Searching crystals that contain gold for a chosen maximum zone-centre phonon frequency without LO shift

Among 14 crystals that contain gold, we want one with a maximum zone-centre phonon frequency without LO shift of 335.5 cm⁻¹, give or take 20.0 cm⁻¹. The calculations use PBEsol in VASP 6.6.1 and treat one candidate per run. For every candidate, the mean atomic mass is known beforehand and given below.

```
candidate              mean atomic mass (u)
InAu2 (P6_3/mmc)                      169.6
AuSn3 (Cu3Au type)                    138.3
AlCd2AuSe4 (I-42m)                     95.6
InAuPd2 (P4/mmm)                      131.2
CuAuSn (I4/mmm)                       126.4
KAuSe (Cmcm)                          105.0
HfInAu (half-Heusler)                 163.4
CsAu3O2 (P-3m1)                       126.0
CuAu2Sn (Heusler)                     144.0
Cu3AuSn4 (P-3m1)                      107.8
CuAuSn2 (Pmma)                        124.5
CuAuGe2 (P-3m1)                       101.4
AuBS2 (I-42d)                          68.0
VAuO3 (R-3)                            59.2
```

In earlier results for crystals that contain gold, the maximum zone-centre phonon frequency without LO shift has mostly been lower where the mean atomic mass is higher, so the mean atomic mass serves as a guide for picking candidates.

First up is Cu3AuSn4, with a result of 232.6 cm⁻¹.

Since the value is too low, we pick AlCd2AuSe4, whose mean atomic mass is lower at 95.6 u. The calculation gives 336.4 cm⁻¹.

Its result is within the tolerance, so the search stops here with this crystal as the answer.